This search targets a volume per atom of 13.31 Å³ (within 0.03 Å³) for MgPt3N3F3 (Pm) by varying the biaxial strain in the (001) plane. All runs use PET-MAD-S 1.6 in UPET 0.3.1. I could only run calculations at -3, -2, -1 and 0 %, so the answer is restricted to these settings.

I start at 0 % and obtain 13.51 Å³.

At this point my result was too high. It is known that stretching a crystal usually gives it more volume, so the next setting I chose was -1 %, and it yielded 13.30 Å³.

This matches the target of 13.31 Å³ within the tolerance, so I stopped the search after two runs.